We wish to identify which of 8 crystals of space group I-4m2 that contain platinum comes within 6.0 GPa of an elastic constant C33 of 221.1 GPa. Each candidate is calculated separately in the unnamed code with PBEsol.

The following table gives the formation energy for every candidate. These values were obtained in earlier calculations.

| candidate | formation energy (eV/atom) |
|---|---|
| TiPtRuSi2 | -0.67 |
| HfPtRuSi2 | -0.83 |
| Cu2PtRh | 0.01 |
| AlCuPt2 | -0.55 |
| PdPtGe | -0.45 |
| Cu2AgPt | 0.00 |
| ZrPtRuSi2 | -0.92 |
| AlCu2Pt | -0.49 |

It helps to know a trend seen in earlier results for crystals of space group I-4m2 that contain platinum: a higher formation energy usually comes with a lower elastic constant C33. We rely on this trend when picking candidates. Our starting candidate is TiPtRuSi2, whose elastic constant C33 is found to be 351.2 GPa. The result lies above the target. We therefore turn to Cu2AgPt, which has a higher formation energy of 0.00 eV/atom, and obtain 225.1 GPa. This crystal meets the target within the tolerance, which concludes the search.